# A crystal with a chosen electronic permittivity among crystals of space group R3c

We look for a crystal among 9 crystals of space group R3c with an electronic permittivity of 7.170. A result within 0.200 counts. Each candidate is calculated on its own with PBEsol in Quantum ESPRESSO 7.5.

Earlier calculations give the band gap for each candidate. They are listed in the table below.

```
candidate  band gap (eV)
NaTaO3              2.71
CsPbF3              3.31
AlInS3              1.58
LiNbO3              3.50
ScAlO3              4.78
Au3AsS3             1.12
ScInO3              2.88
AgNbO3              1.79
NaNbO3              2.69
```

For crystals of space group R3c, earlier results show that the band gap and the electronic permittivity mostly move in opposite ways. So a larger band gap points to a lower electronic permittivity. I chose candidates with this in mind. First we calculate AlInS3. It gives 8.359. This is too high. So we pick a crystal with a larger band gap: AgNbO3, with 1.79 eV. It gives 7.195. It meets the target within the tolerance. The search needed two runs to find this crystal.